Calculations with PBEsol in VASP were used to determine at which share of Ga replaced by In the volume per atom of GaSb (zinc blende) comes to 33.08 Å³, within 0.30 Å³. Runs are available at 0, 25, 50, 75 and 100 % and at no other settings, which means the setting in question can only be one of these.

The search begins at 25 %, where the result is 30.07 Å³. Being too low, this value calls for a second run to settle the direction, made at 75 % and giving 33.10 Å³. This lies within the tolerance, so the search ends here after two runs. By interpolation between the runs, exactly 33.08 Å³ would fall at about 74.7 %.